This search aims to identify, among 14 crystals that contain titanium, one whose density of states near the Fermi level equals 0.55 states/eV per atom within 0.02 states/eV per atom. The density of states near the Fermi level of each candidate is computed individually with PBEsol in GPAW. For each candidate, the mean nearest-neighbour distance has already been calculated. The values are as follows.

| candidate | mean nearest-neighbour distance (Å) |
|---|---|
| TiFeO3 (R3c) | 1.9265 |
| TiAg3 (I4/mmm) | 2.8177 |
| Ti2V2Si3Ge (Pmmm) | 2.5314 |
| Ti2CoPt (P4/mmm) | 2.6225 |
| TiWGe (P-62m) | 2.5866 |
| TiGeSnC (P3m1) | 2.1802 |
| Zr2Ti2Si3Ge (Pm) | 2.5476 |
| TiRu (WC type) | 2.6070 |
| Ti3AlO6 (R3) | 1.9414 |
| Ti3Ga2Pt3B (Amm2) | 2.4333 |
| Ti2Mo3 (R-3m) | 2.6594 |
| ZrHf2TiN4 (Cmmm) | 2.2022 |
| TiMo2N (P4/nmm) | 2.1879 |
| TiIrGe2 (Pmn2_1) | 2.5085 |

Earlier results show a trend for crystals that contain titanium: those with a larger mean nearest-neighbour distance mostly have a higher density of states near the Fermi level. Candidates are chosen with this in mind. Beginning with Ti2Mo3, the calculation yields a density of states near the Fermi level of 0.95 states/eV per atom. As the value is too high, a candidate with a smaller mean nearest-neighbour distance is selected, namely ZrHf2TiN4, with 2.2022 Å. Its result is 0.35 states/eV per atom. A straight line through the last two results puts the target at a mean nearest-neighbour distance of about 2.3546 Å. Of the remaining candidates, Ti3Ga2Pt3B comes closest (2.4333 Å), and it gives 0.80 states/eV per atom. After three runs, the search ends without a crystal at the target of 0.55 states/eV per atom. The results obtained and the search rule place the expected mean nearest-neighbour distance between 2.2022 Å and 2.4333 Å, but no candidate that remains untested lies in that range. The nearest value was recorded for ZrHf2TiN4, at 0.35 states/eV per atom.